At what number of layers would the electron affinity of GaSe (P6_3/mmc) reach 3.86 eV, within 0.01 eV? Calculations with PBEsol+D3(BJ)+SOC in GPAW 26.7.0 were used to find out. The atomic positions and cells came from an earlier relaxation with PBE+D3(BJ). Only a fixed set of settings was available for the simulations: 1, 2, 3 and 4 layers.

The first run, at 2 layers, gave 4.03 eV. The first value was too high. Without knowing which way to move, we ran a second calculation at 3 layers, which gave 4.11 eV. The change was in the wrong direction, so 1 layer was tried next and gave 3.86 eV. The value was within the tolerance of the target, which ended the search after three runs.